The aim here is to find the biaxial strain in the (001) plane at which the band gap of Zn2SeS (P-4m2) reaches 2.324 eV within 0.009 eV, using HSE06@PBE calculations in GPAW 26.7.0. Before these calculations, all structures were relaxed with PBE. Runs are available at 0, +1, +2 and +3 % and at no other settings, which means the setting in question can only be one of these.

At 0 %, the first value obtained is 2.507 eV. The first run sat at one end of the available settings, and its value came out too high. That left settings on one side only, so the search moved to +2 %, which gave 2.404 eV.

A straight line through the last two runs reaches the target at about +3.6 %, so the nearest available setting, +3 %, is taken next and gives 2.319 eV. Since the value is within the tolerance, the search ends at this run, having used three runs in total.